## HfTi7Si7Ge (Pm): lattice parameter a against pressure

For HfTi7Si7Ge (Pm), the lattice parameter a should be 6.5154 Å, within 0.0040 Å. Which pressure gives this? r2SCAN calculations in VASP 6.6.1 are used to find out. Runs are possible only at 0, 1.5, 3 and 4.5 GPa.

At 0 GPa, the first run gives 6.5878 Å.

The current value is too high. Physics tells us that pressure usually shortens the lattice parameters. This points to 3 GPa, which gives 6.5382 Å.

A straight line through the last two runs reaches the target at about 4.4 GPa. The nearest available setting is 4.5 GPa. It gives 6.5140 Å.

This meets the target 6.5154 Å. No further runs are needed.